Finding the biaxial strain in the (0001) plane at which MoSe2 (P6_3/mmc) reaches the wanted density

Goal: the biaxial strain in the (0001) plane at which the density of MoSe2 (P6_3/mmc) reaches 6.984 g/cm³, within 0.020 g/cm³. Calculations with PBE+D3(BJ) in VASP 6.6.1 answer this. Calculations can be run at 0, +1.2, +2.4 and +3.6 % and at no other settings.

The first run, at +2.4 %, gives 6.855 g/cm³. So far the result is too low, and stretching a crystal usually lowers its density. The search therefore moves to 0 %, giving 7.121 g/cm³. The last two runs, joined by a straight line, point to about +1.2 %. The nearest setting available is +1.2 %, which gives 6.986 g/cm³. The result meets the target of 6.984 g/cm³ within tolerance, and the search is complete.